This search looks for a crystal among 13 crystals that contain titanium whose formation energy comes to -1.777 eV/atom, to within 0.060 eV/atom. Each is calculated in turn with PBEsol in the unnamed code.

Earlier calculations supply mean nearest-neighbour distance for all candidates, listed below.

```
candidate     structure  mean nearest-neighbour distance (Å)
Hf2TiNbSi4           Pm                               2.5207
Ti2Al5Mo         P4/mmm                               2.7374
Hf2TiO6           P-3m1                               2.1052
Ti4NbN5            R-3m                               2.1100
TiMoGe            P-62m                               2.5766
TiMoSi4            Amm2                               2.4889
TiTaAlRh           P4mm                               2.7215
TiAl5              C2/m                               2.7821
HfTiSi2Ge2           C2                               2.6169
TiRu2Mo          P4/mmm                               2.6184
TiNbSiGe           Cmm2                               2.5576
Ti8Si5Ge3          P2/m                               2.6025
ZrTi2VSi6Ge2       C222                               2.5586
```

The choice follows a trend seen before in crystals that contain titanium. A larger mean nearest-neighbour distance there mostly means a higher formation energy.

First candidate: TiTaAlRh. Formation energy: -0.452 eV/atom. This is too high, so a crystal with a smaller mean nearest-neighbour distance comes next: TiMoSi4, whose mean nearest-neighbour distance is 2.4889 Å. It gives -0.428 eV/atom. The result for TiMoSi4 moved away from the target, against the rule of thumb. Mean nearest-neighbour distance is not all that counts. Result too high. Next candidate Ti4NbN5, mean nearest-neighbour distance 2.1100 Å, smaller than before. Result -1.778 eV/atom. Match found after three runs: this is the crystal that was sought.